The task is to find, among 8 crystals that contain zinc, one with a density within 0.080 g/cm³ of 6.232 g/cm³. Each candidate requires a separate PBEsol calculation in the unnamed code. The following table gives the known mean atomic mass of all candidates.

| candidate | mean atomic mass (u) |
|---|---|
| Zn5Cd2CuO8 (P3m1) | 46.5 |
| MgZnO2 (R3m) | 30.4 |
| ZnCd3SeS3 (R3m) | 72.2 |
| ZnCu2SiS4 (Pmn2_1) | 43.6 |
| ScZnCuSe3 (Cm) | 68.5 |
| ZnPbSeS (P4/mmm) | 95.9 |
| Zn2CdO3 (Imm2) | 48.5 |
| Zn6TeS5 (C2) | 56.7 |

Rule from earlier results, limited to crystals that contain zinc: a higher mean atomic mass mostly goes with a higher density. This rule guides the choice.

1. Starting with Zn5Cd2CuO8, the calculated density is 6.097 g/cm³.
2. Since the value lies below the target, Zn2CdO3 is chosen for its higher mean atomic mass of 48.5 u. It yields 6.184 g/cm³.

The tolerance is met, and this crystal is the one looked for. The search took two runs.